This search goes through 10 crystals of space group Cmcm until one reaches a maximum lasting d-shell moment of 0.12 μB within 0.01 μB. Calculations use PBEsol+DMFT in w2dynamics, one candidate at a time. Structure relaxation was done earlier, with r2SCAN. The calculations assume a paramagnet at 600 K.

Known values of maximum instantaneous d-shell moment from earlier calculations are collected here for all candidates.

| candidate | max. instantaneous moment of a d shell (μB) |
|---|---|
| Ti2AlO5 | 1.254 |
| CrB | 1.873 |
| VGaO4 | 1.474 |
| NbSi2 | 1.705 |
| Ni2W | 1.046 |
| MnPbO2 | 3.778 |
| VSi2 | 1.824 |
| V3Mo | 1.930 |
| SrNiSO2 | 1.161 |
| Ta3Mo | 1.734 |

Earlier results for crystals of space group Cmcm show that those with a larger maximum instantaneous d-shell moment mostly have a larger maximum lasting d-shell moment. This guides the choice of the next candidate.

The search begins with VGaO4, whose maximum lasting d-shell moment is 0.00 μB.

The value falls short. NbSi2, with a larger maximum instantaneous d-shell moment of 1.705 μB, is tried next and gives 0.07 μB.

A linear estimate from the last two results points to a maximum instantaneous d-shell moment near 1.870 μB. The closest remaining candidate is CrB, at 1.873 μB, with a result of 0.22 μB.

A straight line through the last two results puts the target at a maximum instantaneous d-shell moment of about 1.761 μB. Of the remaining candidates, Ta3Mo comes nearest (1.734 μB) and gives 0.10 μB.

Too low. The next candidate, VSi2, has a larger maximum instantaneous d-shell moment of 1.824 μB and gives 0.22 μB.

The search was aimed at 0.12 μB and is now closed without a result. Going by the results and the rule used to pick candidates, the maximum instantaneous d-shell moment should lie between 1.734 μB and 1.824 μB. No untried candidate sits in that interval. The best approach came from Ta3Mo, with 0.10 μB.